The question is at which strain along [001] under uniaxial stress the volume per atom of Sr2MgWO6 (I4/m) reaches 12.263 Å³, within 0.006 Å³. We answer it with PBEsol calculations in VASP. Any run has to use one of -0.8, 0, +0.8 and +1.6 %. Settings in between are not available.

At 0 % the result is 12.300 Å³.

So far the result is too high. The physics helps here: stretching a crystal usually gives it more volume. Following that, we run -0.8 % and obtain 12.262 Å³. That is within the tolerance, so the search stops here.